This section describes how I searched for the share of Al replaced by Ru at which the distance to the site's neighbours of LaAlO3 (R-3c) equals 2.0126 Å within 0.0020 Å, with calculations at the PBEsol level in the unnamed code. Only 0, 7.14, 12.5 and 25 % can be used as settings.

I started at 7.14 %, which gives 2.0001 Å.

The result falls short of the target, but from one run I cannot tell whether to increase or decrease the setting. A second run at 25 % gives 2.0127 Å.

The value is within the tolerance, so the search was complete after two runs.